# The minimum direct gap of AlN (rock salt) as a function of thickness of a film with (001) faces

Calculations with PBE, run in GPAW, are used to locate the thickness of a film with (001) faces at which the minimum direct gap of AlN (rock salt) comes to 3.28 eV, with a tolerance of 0.02 eV. Calculations are available at 4, 6.1, 8.1 and 10.1 Å and at no other settings.

The search opens with a run at 6.1 Å, which gives 3.14 eV. This is too low. Since a single run does not show in which direction to move, a second run is made at 8.1 Å. It gives 3.25 eV. The change was right in direction but too small. A run at 10.1 Å, further along, yields 3.29 eV. That is close enough to the target of 3.28 eV, so no further run is needed.

Gathered here, in the order of their execution, are all the runs described in this section.

```
thickness (Å)  minimum direct gap (eV)
6.1                               3.14
8.1                               3.25
10.1                              3.29
```